Out of 10 crystals of four elements, which one has a band gap of 3.065 eV, to within 0.100 eV? I calculated the candidates one by one with HSE06@PBE in GPAW. Before these calculations, the structures had been relaxed with a different method, PBEsol.

Each candidate's mean atomic mass is known beforehand and shown below.

| candidate | structure | mean atomic mass (u) |
|---|---|---|
| Sr2MoPbO6 | Fm-3m | 57 |
| YTaSi2O8 | I-4 | 38 |
| SrMoSnO6 | P312 | 44 |
| SiGe2SnO8 | C2 | 35 |
| Hf2SiGe3N8 | R-3m | 51 |
| CsSnI2Br | Imma | 117 |
| Si2GeSnO8 | P-1 | 31 |
| MgPbSeS | R3m | 86 |
| Ga6SbAsP4 | Pm | 62 |
| Na4SrSe2I2 | P4/mmm | 66 |

Earlier results show that, for crystals of four elements, those with a higher mean atomic mass mostly have a smaller band gap. The choice of candidates follows this. I started with Ga6SbAsP4, whose band gap comes out as 1.228 eV. That falls short, so the next candidate is SiGe2SnO8, with a lower mean atomic mass of 35 u. Its result is 4.766 eV. A linear estimate based on the last two results points to a mean atomic mass of around 48 u. I took Hf2SiGe3N8, whose mean atomic mass of 51 u is closest, and got 3.159 eV. That is within tolerance, so this crystal is the answer to the search.